Here I determine the pressure at which ZrHf2TiS8 (P-42m) reaches a mean nearest-neighbour distance of 2.419 Å, within 0.002 Å, by calculation with LDA in VASP. I can only carry out calculations at 0, 2.5, 5, 7.5 and 10 GPa and at no other setting.

My first calculation is at 0 GPa, and the result is 2.431 Å.

With the value too high, I use the fact that pressure usually brings the atoms closer together and pick 5 GPa next. This gives 2.408 Å.

I draw a straight line through the last two results. It meets the target near 2.6 GPa, so I run at 2.5 GPa, the closest setting, and get 2.419 Å.

At 2.5 GPa I obtain 2.419 Å, which is close enough to 2.419 Å. The search took three runs.